### Search for a target refractive index among crystals that contain mercury

To find which of 9 crystals that contain mercury has a refractive index of 2.061 within 0.020, candidates are calculated singly with PBEsol in VASP.

For each candidate, the band gap is known from earlier calculations:

```json
[
  {"candidate": "SrHgO2 (R-3m)", "band gap (eV)": 2.3},
  {"candidate": "Mg3HgS4 (P-4m2)", "band gap (eV)": 1.8},
  {"candidate": "Li2HgI4 (P-42m)", "band gap (eV)": 1.5},
  {"candidate": "Be5HgTe6 (Cm)", "band gap (eV)": 1.6},
  {"candidate": "LiHgAs3O6 (R3)", "band gap (eV)": 2.1},
  {"candidate": "MgHgO2 (R-3m)", "band gap (eV)": 1.9},
  {"candidate": "BaHgO2 (R-3m)", "band gap (eV)": 2.3},
  {"candidate": "Cd2HgF6 (P-3m1)", "band gap (eV)": 1.8},
  {"candidate": "CaHgF4 (P4/mmm)", "band gap (eV)": 2.4}
]
```

For crystals that contain mercury, earlier results link the band gap to the refractive index: where the band gap is larger, the refractive index is mostly lower. The choice of candidates follows this.

BaHgO2 comes first and gives a refractive index of 1.931. With the value too low, the next candidate is LiHgAs3O6, with a smaller band gap (2.1 eV). It yields 2.026. The last two results, joined by a straight line, point to a band gap of about 2.0 eV. MgHgO2, at 1.9 eV, is the closest left and gives 2.324. Expected range for the band gap: 1.9 eV to 2.1 eV, from the results so far and the search rule. Target: 2.061. No untried candidate falls inside this range. Nearest computed value: 2.026, for LiHgAs3O6.